Our goal is a crystal with a density of 4.29 g/cm³, within 0.20 g/cm³, among 12 crystals of space group C2/m. With PBEsol in VASP, we calculate one candidate at a time until we find one.

The mean atomic mass of every candidate is known in advance and is given in the following table.

| candidate | mean atomic mass (u) |
|---|---|
| ZrVCo4Si4 | 49.0 |
| BaSi2 | 64.5 |
| TiSi3O8 | 21.7 |
| Y2ScAl2InN6 | 39.6 |
| Sc2GaN3 | 33.6 |
| InAg2 | 110.2 |
| NbW2Mo | 139.1 |
| Zn2Ni3Sn2 | 77.8 |
| LiLa4GaO8 | 54.3 |
| Fe3Ni8Pt | 69.3 |
| Bi4INO4 | 104.1 |
| Li5TaO5 | 26.9 |

For crystals of space group C2/m, earlier results suggest that a higher mean atomic mass mostly goes with a higher density. This trend helps us decide which candidate to try next.

The first candidate is Li5TaO5, and the calculation gives 4.62 g/cm³. The result lies above the target. Following the rule of thumb, we pick a crystal whose mean atomic mass is lower, namely TiSi3O8 (21.7 u), and obtain 4.25 g/cm³. With this result the search is over, because this crystal is the one being sought.